# Selecting among films with (100) faces by work function

Calculations with PBE in VASP 6.6.1 are run on one candidate at a time to find which of 12 films with (100) faces has a work function of 4.73 eV, within 0.08 eV.

The following table lists the candidates together with their mean nearest-neighbour distance, which earlier calculations had already provided.

```json
[
  {"candidate": "TaCrO4(100)", "crystal structure": "Cmmm", "film": "9.8 Å", "mean nearest-neighbour distance (Å)": 1.93},
  {"candidate": "Hf2AlNi2(100)", "crystal structure": "P4/mbm", "film": "3.5 Å", "mean nearest-neighbour distance (Å)": 2.51},
  {"candidate": "TiTa2Mo3(100)", "crystal structure": "–", "film": "10 Å, Ti at the surface", "mean nearest-neighbour distance (Å)": 2.69},
  {"candidate": "CaMg(100)", "crystal structure": "Cmmm", "film": "7.8 Å", "mean nearest-neighbour distance (Å)": 3.26},
  {"candidate": "FeCoPd(100)", "crystal structure": "I4mm", "film": "7.0 Å", "mean nearest-neighbour distance (Å)": 2.42},
  {"candidate": "TiNbO4(100)", "crystal structure": "Cmmm", "film": "13.4 Å", "mean nearest-neighbour distance (Å)": 1.92},
  {"candidate": "LiYAlSi2(100)", "crystal structure": "Imm2", "film": "6.0 Å", "mean nearest-neighbour distance (Å)": 2.62},
  {"candidate": "Ni3Si2Ge(100)", "crystal structure": "–", "film": "8 Å, Ge at the surface", "mean nearest-neighbour distance (Å)": 2.32},
  {"candidate": "Ta2Se(100)", "crystal structure": "P4/nmm", "film": "6.7 Å", "mean nearest-neighbour distance (Å)": 2.64},
  {"candidate": "La2Sb(100)", "crystal structure": "I4/mmm", "film": "7.0 Å", "mean nearest-neighbour distance (Å)": 3.31},
  {"candidate": "MoO2(100)", "crystal structure": "P4_2/mnm", "film": "4.7 Å", "mean nearest-neighbour distance (Å)": 1.91},
  {"candidate": "CoSbO4(100)", "crystal structure": "I-4m2", "film": "5.9 Å", "mean nearest-neighbour distance (Å)": 1.90}
]
```

For films with (100) faces, earlier results show that the mean nearest-neighbour distance and the work function mostly move in opposite directions, with a larger mean nearest-neighbour distance usually meaning a smaller work function. This pattern guided which candidates were tried. The search starts with TaCrO4(100), whose work function comes out at 4.96 eV. Being above the target, this calls for a larger mean nearest-neighbour distance. The next candidate is therefore Ni3Si2Ge(100), whose mean nearest-neighbour distance of 2.32 Å leads to 4.69 eV. This crystal is therefore the one the search was looking for, found after two runs.